In this example, the question is at which pressure the lattice parameter b of ZrHf2SnO8 (Cmmm) reaches 6.8604 Å, within 0.0040 Å. To answer it, we run calculations with PBE in VASP 6.6.1. In this tutorial, the only settings we can run are 0, 1.5, 3 and 6 GPa.

At 0 GPa, the first run comes out at 6.8986 Å.
So far the value is too high. Since pressure usually shortens the lattice parameters, the next setting should lie on the side this points to, so we try 1.5 GPa. It gives 6.8781 Å.
From the last two runs, a linear estimate puts the target at roughly 2.8 GPa. We take 3 GPa, the nearest available setting, and obtain 6.8584 Å.
That is within the tolerance of the target, so the search is finished.